## Matching a wanted density of states near the Fermi level within crystals of space group P2/m

Here the goal is a density of states near the Fermi level of 0.254 states/eV per atom, to within 0.020 states/eV per atom, among 10 crystals of space group P2/m. I did the calculations one by one with PBE in VASP. I collected the mean nearest-neighbour distance of the candidates from earlier calculations in this table:

| candidate | mean nearest-neighbour distance (Å) |
|---|---|
| MnFe2Pd3 | 2.63 |
| TaNbRe2 | 2.75 |
| MnCoB8 | 1.78 |
| Fe2NiPt3 | 2.67 |
| Ta2S5 | 2.39 |
| Co3PtTe4 | 2.63 |
| Zr4Si3Ge | 2.73 |
| Hf2TiCrN4 | 2.17 |
| Al3WN4 | 2.05 |
| Cu3Pt | 2.52 |

In earlier results for crystals of space group P2/m, the ones with a larger mean nearest-neighbour distance mostly had a higher density of states near the Fermi level, which is what I used here.

1. I started with Hf2TiCrN4, which gives 0.412 states/eV per atom.
2. With the value too high, the next candidate is Al3WN4, with a smaller mean nearest-neighbour distance (2.05 Å). It yields 0.266 states/eV per atom.

So this crystal is the answer, after two runs.